One candidate at a time, PBE calculations in GPAW 26.7.0 give the effective electron mass of 14 crystals of three elements, until one reaches 0.296 mₑ within 0.020 mₑ. The underlying structures come from a prior relaxation with LDA.

From earlier calculations, the candidates have the following band gaps.

```
candidate  structure  band gap (eV)
Sr3P2O8         R-3m          6.014
GaAlSb2        F-43m          0.454
AlInO3           R3c          2.667
KHF2          I4/mcm          7.651
SnSiO4            C2          3.150
Tl2TeCl6       Fm-3m          2.217
RbLaO2          R-3m          3.367
Ga3InO6           R3          2.448
Mg3ZnSe4        P3m1          2.047
InBN2           P3m1          0.873
In4AsP3         Amm2          0.547
Ga4AsP3         Amm2          1.378
CdPbTe2         P3m1          0.734
CdPbSe2         P3m1          0.857
```

For crystals of three elements, earlier results show band gaps and effective electron masses rising together in most cases, and the choice of candidates follows this. The effective electron mass of CdPbSe2, the first candidate, comes out as 0.339 mₑ. To lower the result, GaAlSb2 is chosen for its smaller band gap of 0.454 eV. It gives 0.045 mₑ. Too low, so we move to a larger band gap: CdPbTe2, with 0.734 eV, gives 0.310 mₑ. This crystal satisfies the target within tolerance and is the one sought.